The aim here is to find the strain along [0001] under uniaxial stress for which SnGeSiC (R3m) has a density of 5.126 g/cm³, to within 0.005 g/cm³. Calculations were carried out with MACE at the MACE-MPA-0 level. Runs are available at -2, -1, 0, +1 and +2 % and at no other settings.

We began at 0 %, which yields 5.098 g/cm³. The value obtained so far is too low. Since stretching a crystal usually lowers its density, the next run was made at −2 %, which gives 5.149 g/cm³. A linear estimate based on the last two points places the target near −1.1 %. We therefore ran at −1 %, the closest setting available, and obtained 5.124 g/cm³. With the target of 5.126 g/cm³ now matched within the tolerance, the search ends after three runs.